Which biaxial strain in the (0001) plane gives MgZnO2 (P3m1) the volume per atom we want

At what biaxial strain in the (0001) plane does the volume per atom of MgZnO2 (P3m1) come to 12.514 Å³ (within 0.010 Å³)? To find out, we ran PBE calculations in VASP 6.6.1. The available settings are 0, +1.2, +2.4 and +3.6 %, and no others can be run.

At 0 %, the first calculation gives 12.278 Å³. The value so far is too low. Since stretching a crystal usually gives it more volume, the next setting to try is +1.2 %, and it gives 12.413 Å³. A linear estimate from the last two runs gives about +2.1 %. The nearest setting we can use is +2.4 %, and it gives 12.518 Å³. This is close enough to the target of 12.514 Å³, which ends the search after three runs.